### Finding a crystal with a chosen minimum direct gap among crystals of space group R3m

I want to find, among 9 crystals of space group R3m, one with a minimum direct gap of 1.0 eV, within 0.1 eV. I compute the candidates one after another with HSE06 in the unnamed code. All structures used here had first been relaxed with r2SCAN. Known beforehand is the mean atomic mass of each candidate, as listed here:

| candidate | mean atomic mass (u) |
|---|---|
| Ga3In2As2P3 | 68.16 |
| Si7Sn | 39.41 |
| ZnS | 48.72 |
| Ga2In3As5 | 85.85 |
| YSc2AlN4 | 32.73 |
| Cd4HgTe3Se2 | 119.10 |
| GeC | 42.32 |
| Si3Ge4Sn | 61.69 |
| Ga7As5P2 | 66.04 |

In earlier results for crystals of space group R3m, the ones with a higher mean atomic mass have mostly shown a smaller minimum direct gap. This guides which candidate I try next. I begin with Cd4HgTe3Se2 and obtain a minimum direct gap of 0.7 eV. The last value is too low. I continue with Ga2In3As5, whose mean atomic mass of 85.85 u is lower, and get 0.4 eV. The result for Ga2In3As5 went against the expected direction, so the mean atomic mass is not all that matters. I carry on with the search. With the result below the target, I go to a lower mean atomic mass and calculate Ga3In2As2P3 (68.16 u). It gives 1.0 eV. That matches the target of 1.0 eV within the tolerance, and I stop after three runs.